Calculations with LDA in SIESTA are carried out on 13 crystals of space group R3m that contain sulfur, one at a time, to find one with a volume per atom of 25.82 Å³, within 0.30 Å³. The mean atomic mass is already known for each candidate and is listed in the following table.

```
candidate	mean atomic mass (u)
CdPbTeS	119.82
Zn2SnPb2S5	82.42
ReTeS	115.29
Zn5Se2S3	58.10
GaAuTeS	106.59
CdHgS2	94.28
NbMoS4	52.85
Ga2SeS	62.62
Pb4Te2SeS	149.38
Al2SeS	41.25
ZnPbSeS	95.90
GaInS2	62.17
GeBiSbS4	75.94
```

For crystals of space group R3m that contain sulfur, previous results indicate that the volume per atom is mostly larger where the mean atomic mass is higher. The next candidate is chosen on this basis.

The first candidate is Al2SeS, whose volume per atom comes out as 22.28 Å³. Being below the target, this result points to a crystal with a higher mean atomic mass. Zn2SnPb2S5, whose mean atomic mass is 82.42 u, gives 20.81 Å³. Against the expected trend, Zn2SnPb2S5 lies further from the target than before. The mean atomic mass evidently does not determine the result alone, and the search proceeds. Since the result falls short of the target, the next candidate should have a higher mean atomic mass. CdPbTeS, at 119.82 u, is selected and yields 25.65 Å³. With this result the search is complete after three runs. The crystal matches 25.82 Å³ within the tolerance.